Suppose we need a crystal with a formation energy of -0.91 eV/atom, within 0.05 eV/atom, from a set of 9 crystals that contain gallium. Calculations with PBE in Quantum ESPRESSO are done for one candidate after another.

The candidates and their known mean atomic mass are these:

| candidate | structure | mean atomic mass (u) |
|---|---|---|
| AlGa5As2P4 | P3m1 | 54.11 |
| Ga4SbP3 | Amm2 | 61.70 |
| K8NbGaO8 | C2/m | 33.52 |
| Ga2O3 | P-3m1 | 37.49 |
| Al2GaSb3 | P3m1 | 81.49 |
| Al4Ga3BN8 | Pm | 27.50 |
| GaIn2Sb3 | P3m1 | 110.77 |
| Al4Ga3As3P4 | R3m | 47.55 |
| AlGa3In2N6 | Cm | 45.82 |

In earlier results for crystals that contain gallium, the mean atomic mass and the formation energy mostly rise together, those with a higher mean atomic mass having a higher formation energy. We follow this trend in choosing.

1. The first candidate is Al2GaSb3, and its formation energy comes out as -0.17 eV/atom.
2. The value lies above the target, so the next candidate should have a lower mean atomic mass. We choose Al4Ga3As3P4 (47.55 u) and obtain -0.49 eV/atom.
3. This is too high, so we turn to a crystal with a lower mean atomic mass: Al4Ga3BN8, with 27.50 u. It gives -0.88 eV/atom.

With -0.88 eV/atom, Al4Ga3BN8 reaches the target of -0.91 eV/atom, and we stop after three runs.